We look for the biaxial strain in the (001) plane that brings the maximum zone-centre phonon frequency without LO shift of SiGeO4 (Cmmm) to 878.7 cm⁻¹ within 3.0 cm⁻¹, using PBEsol in VASP. Runs are possible at -2.25, -1.5, -0.75 and 0 %, and at no other setting.

A first run at 0 % returns 871.5 cm⁻¹. We start at the end of the available settings, and the value comes out too low. The remaining settings all lie on one side, so we take -1.5 % next and find 902.7 cm⁻¹. The target lies between the results at -1.5 % and 0 %, so we run at -0.75 %, between them. It gives 886.8 cm⁻¹. Neither -0.75 % nor 0 % gives a result within the tolerance, although the target 878.7 cm⁻¹ lies between them and no setting exists in between. The best available choice is 0 %, with 871.5 cm⁻¹. A linear estimate puts the target near -0.35 %.